## BaZrAl4Au4 (P4mm): adjusting pressure to reach a required density

We seek the pressure for which the calculated density of BaZrAl4Au4 (P4mm) equals 9.559 g/cm³ within 0.040 g/cm³. All runs use PBE in VASP. Only the settings 0, 2, 4, 6 and 8 GPa can be computed.

We begin at 0 GPa, which yields 9.004 g/cm³. Result so far: too low. Physical basis for the next step: pressure raises the density. Next setting: 2 GPa, giving 9.210 g/cm³.

The last two results, joined by a straight line, meet the target at about 5.4 GPa. At 6 GPa, the available setting closest to this, the result is 9.570 g/cm³. This is within the tolerance, so the search ends.